Using r2SCAN in the unnamed code, I searched for the share of Co replaced by In that brings the lattice parameter a of LiCoO2 (R-3m) to 3.180 Å, within 0.020 Å. Runs can be done at 0, 33.3, 66.7 and 100 % and at no other setting.

I began with a run at 0 % and got 2.809 Å. Starting from the extreme setting gave a result below the target, so there was only one direction left to go. I moved to 33.3 %, and the result was 2.932 Å. The direction was right, but the step was too short, so the next run was at 66.7 %. It gave 3.062 Å. Following a straight line through the last two runs leads to about 97 %. The nearest available setting, 100 %, gave 3.176 Å. Since this lies within the tolerance, no further runs were needed. The search took four runs in total.